Target lattice parameter c for BiSbTeSe2 (R3m): search over share of Se replaced by S

For BiSbTeSe2 (R3m), we look for the share of Se replaced by S at which the lattice parameter c equals 9.8745 Å to within 0.0100 Å. Each run uses PBE+D3(BJ) in VASP. The setting can take the values 0, 25, 50, 75 and 100 %, and runs at intermediate settings are not possible.

The first run, at 0 %, gives 9.9139 Å. Run one was made at the edge of the available settings. Its value was too high, which leaves settings on one side only. Setting 50 % comes next and gives 9.8048 Å.

A straight line through the last two runs reaches the target at about 18 %. The nearest available setting is 25 %, which gives 9.8693 Å. The result is close enough to 9.8745 Å, and no further runs are needed.